Aim of these runs: find the biaxial strain in the (001) plane at which the density of Zn2TeS (P-4m2) comes to 5.20 g/cm³ within 0.01 g/cm³. Method: LDA, program: CP2K 2026.2. The settings available to me are 0, +1.2, +2.4 and +3.6 %, and no others.

The first setting I try is 0 %. Result: 5.29 g/cm³. Stretching a crystal usually lowers its density. With the current value too high, that points me to +1.2 %, and the run there gives 5.24 g/cm³.

A straight line through the last two runs reaches the target at about +2.2 %. The nearest available setting is +2.4 %, which gives 5.20 g/cm³. The result matches the target of 5.20 g/cm³ closely enough, so I end the search.